Which strain along [100] under uniaxial stress gives NbCl3O (P-42_1m) the wanted volume per atom

For NbCl3O (P-42_1m), we look for the strain along [100] under uniaxial stress at which the volume per atom equals 23.218 Å³ to within 0.020 Å³. Each run uses rev-vdW-DF2 in VASP. Only the settings 0, +1.2, +2.4 and +3.6 % can be computed, and the search is restricted to them.

The search begins at +2.4 %, which gives 23.093 Å³. So far the result is too low. It is known that stretching a crystal usually gives it more volume. This points to +3.6 % as the next setting, which yields 23.229 Å³. That meets the target of 23.218 Å³ within the tolerance. The search ends after two runs. Exactly 23.218 Å³ would occur at about +3.50 %, interpolated between the runs.